## Pressure needed to reach a target density in MgZnO2 (R3m)

We look for the pressure at which the density of MgZnO2 (R3m) equals 4.5 g/cm³, allowing a tolerance of 0.1 g/cm³. The answer comes from calculations with PET-OMat-S in UPET 0.3.1. The runs were limited to 0, 3, 6 and 12 GPa, and any answer has to be chosen from among these settings.

The first run, at 0 GPa, gives 4.1 g/cm³. The value so far is too low. Since pressure raises the density, the next setting to try is 6 GPa, which gives 4.3 g/cm³. The last two results, joined by a straight line, reach the target at about 12.0 GPa. Taking the nearest available setting, 12 GPa, gives 4.5 g/cm³. This is within the tolerance, so the search ends here.

The following table gathers the runs from the text above, kept in the order in which they were done.

| pressure (GPa) | density (g/cm³) |
|---|---|
| 0 | 4.1 |
| 6 | 4.3 |
| 12 | 4.5 |